Finding the biaxial strain in the (001) plane that gives Ba4Zr3SnO12 (P4/mmm) the wanted band gap

The task is to find the biaxial strain in the (001) plane at which the band gap of Ba4Zr3SnO12 (P4/mmm) reaches 3.27 eV, within 0.02 eV. We answer this with r2SCAN calculations in the unnamed plane-wave code. The available settings are -2, -1, 0, +1 and +2 %. Nothing in between can be computed.

We start at -2 % and get 3.61 eV. The first run used the setting at one end of the range, and its result was already too high. That leaves only the settings on one side, so the next run uses 0 %, which gives 3.46 eV. A straight line through the last two runs reaches the target at about +2.5 %. The nearest setting available is +2 %, which gives 3.28 eV. This is within the tolerance of the target, so the search stops here.